# Searching among crystals that contain bismuth for a crystal with a chosen minimum direct gap

Calculations at the LDA level in ABINIT are used here to find, one by one, which of 10 crystals that contain bismuth has a minimum direct gap of 1.0 eV, within 0.1 eV. The crystal structures used here had been relaxed beforehand with PBEsol. The table gives the known mean atomic mass of every candidate.

```json
[
  {"candidate": "Al2GaBiO6 (Pm)", "mean atomic mass (u)": 43},
  {"candidate": "AgBiS2 (R-3m)", "mean atomic mass (u)": 95},
  {"candidate": "Ba2BiSbO6 (R-3)", "mean atomic mass (u)": 70},
  {"candidate": "ScBiSeO2 (I4mm)", "mean atomic mass (u)": 73},
  {"candidate": "Rb2KBiF6 (Fm-3m)", "mean atomic mass (u)": 53},
  {"candidate": "Ba2BiAsO6 (Fm-3m)", "mean atomic mass (u)": 65},
  {"candidate": "VFeBi (half-Heusler)", "mean atomic mass (u)": 105},
  {"candidate": "ScBiO3 (R3c)", "mean atomic mass (u)": 60},
  {"candidate": "ScBiTeO2 (I4mm)", "mean atomic mass (u)": 83},
  {"candidate": "KTi2BiO6 (Pmm2)", "mean atomic mass (u)": 44}
]
```

Guiding the choice is a rule from earlier results for crystals that contain bismuth: as mean atomic mass rises, minimum direct gap mostly falls.

Starting with KTi2BiO6, the calculation gives 2.9 eV.

Too high. Next is ScBiTeO2, whose mean atomic mass of 83 u is higher, with a result of 1.6 eV.

Joining the last two results by a straight line gives a mean atomic mass of about 101 u. VFeBi, with 105 u, is nearest among those left and yields 1.0 eV.

That matches 1.0 eV closely enough, so the search stops after three runs.